The task is to pick out, from 15 crystals that contain aluminium, a crystal whose formation energy is -0.65 eV/atom within 0.09 eV/atom. Each candidate is calculated in turn with PBEsol, using VASP 6.6.1.

Earlier calculations give the volume per atom for every candidate, as follows:

| candidate | structure | volume per atom (Å³) |
|---|---|---|
| TaAlN | P4/nmm | 12.98 |
| Al7Co3Ni2Pt2 | P2/m | 12.31 |
| AlCoNi6 | P4/mmm | 10.65 |
| Al3Pb | Cu3Au type | 20.68 |
| Al3AsP2 | P-3m1 | 16.67 |
| Al3GaIn2Sb3As3 | Cm | 27.57 |
| Sc2Al2GaN5 | R3m | 12.15 |
| Al3GaP4 | P-43m | 20.39 |
| ScAl2Ag3O6 | C2/m | 11.75 |
| KNb2AlO6 | I-42m | 11.60 |
| Al2GaIn2Sb5 | Imm2 | 31.15 |
| Al4Ir3 | C2/m | 16.76 |
| Al4PN3 | Amm2 | 12.63 |
| Al2MoB2 | Imm2 | 12.37 |
| YSc2AlN4 | Pmmm | 11.33 |

Among crystals that contain aluminium, a larger volume per atom has mostly gone with a higher formation energy in earlier results. That helped decide which candidate to try.

1. The first candidate was Al3Pb, with a formation energy of 0.27 eV/atom.
2. That is too high, so the next candidate has a smaller volume per atom: TaAlN, with 12.98 Å³. It gave -0.70 eV/atom.

Since that is close enough to -0.65 eV/atom, this crystal is the one the search was meant to find, and the search ends after two runs.